**Adjusting biaxial strain in the (111) plane to reach a target Fermi velocity for Cs3Rb (Fm-3m)**

The question is which biaxial strain in the (111) plane brings the Fermi velocity of Cs3Rb (Fm-3m) to 4.500 ×10⁵ m/s, within 0.004 ×10⁵ m/s. It is answered by PBEsol calculations carried out with ABINIT. Runs are available at -2, -1, 0, +1 and +2 % and at no intermediate or further settings.

The first calculation is done at 0 % and gives 4.472 ×10⁵ m/s. Too low a value was obtained. With only one run the direction is unknown, so a second one is done at +2 %. It gives 4.499 ×10⁵ m/s. This is within the tolerance, so the search ends after two runs.